Using PBEsol in VASP, I searched for the share of Mn replaced by Fe at which MnCoP (P-62m) has a net spin moment per atom of 0.97 μB, within 0.01 μB. The available runs are at 0, 33.3, 66.7 and 100 %, and computing at any other setting was not possible.

I began at 100 % and got 0.70 μB.
With the first run at the end of the range already too low, the search could only move one way. Running 66.7 % gave 0.79 μB.
From a linear estimate through the last two runs, the target should be near 0 %. The closest available setting, 0 %, gives 0.97 μB.
That is within tolerance of the target, so the search stops here.

Below is each run mentioned above, listed in the order it was made.

```
share replaced (%)  net moment per atom (μB)
100                                     0.70
66.7                                    0.79
0                                       0.97
```